# A search through crystals of space group P4/mmm for a specific formation energy

Out of 12 crystals of space group P4/mmm, the goal is one with a formation energy of -3.6360 eV/atom, within 0.1000 eV/atom. Candidates are calculated one after another with r2SCAN in VASP.

The mean nearest-neighbour distance of every candidate is available from previous calculations, listed below.

| candidate | mean nearest-neighbour distance (Å) |
|---|---|
| NbRh | 2.79 |
| LaYAl2O6 | 2.01 |
| BaSrZr2O6 | 2.25 |
| RbNb4O5F | 2.18 |
| Al2TeS | 2.78 |
| Ti2PtW | 2.72 |
| ZrTaSi2 | 2.62 |
| Ba2TiNbO6 | 2.19 |
| ZnAgRe2 | 2.61 |
| HfNb2N3 | 2.20 |
| NaBi | 3.41 |
| CsLaBi2O7 | 2.23 |

Looking at earlier results for crystals of space group P4/mmm, the ones with a larger mean nearest-neighbour distance mostly show a higher formation energy, so the mean nearest-neighbour distance serves as a guide in the choice. The calculation for ZnAgRe2, the first candidate, gives 0.5692 eV/atom. The result is above the target, so I moved to a crystal with a smaller mean nearest-neighbour distance, namely LaYAl2O6 (2.01 Å). That gives -3.6322 eV/atom. So this crystal is the one, found after two runs.